For AlP (zinc blende), the bulk modulus depends on biaxial strain in the (001) plane. Which value gives 83.87 GPa, within 0.70 GPa? PBEsol calculations in Quantum ESPRESSO decide. The choice of settings is fixed. Calculations can be done at -2, -1, 0, +1 and +2 %, and at no other values.

At 0 %, the first run gives 86.90 GPa.

Above target. To learn which way to move, a second run is made at +2 %. It gives 80.25 GPa.

Draw a straight line through the last two results. It hits the target at about +0.9 %. We run the nearest setting, +1 %, and get 83.51 GPa.

It meets the tolerance. In total the search took three runs.

The next table collects the runs described above. Their order is the order in which they were made.

| strain (%) | bulk modulus (GPa) |
|---|---|
| 0 | 86.90 |
| 2 | 80.25 |
| 1 | 83.51 |